Runs with PBEsol in GPAW 26.7.0 were used to locate the biaxial strain in the (010) plane at which the band gap of Ti4Pb2O9F2 (C2/m) equals 2.34 eV to within 0.01 eV. The set of possible settings is fixed: -2, -1, 0, +1 and +2 %.

The first run is at 0 % and gives 2.32 eV. The value is below the target. With a single point the direction is unknown, so I tried +2 % next, which gives 2.36 eV. A linear estimate from the last two points puts the target near +1.0 %. The closest setting that can be run is +1 %, and it gives 2.34 eV. With this result inside the tolerance, the search is complete after three runs.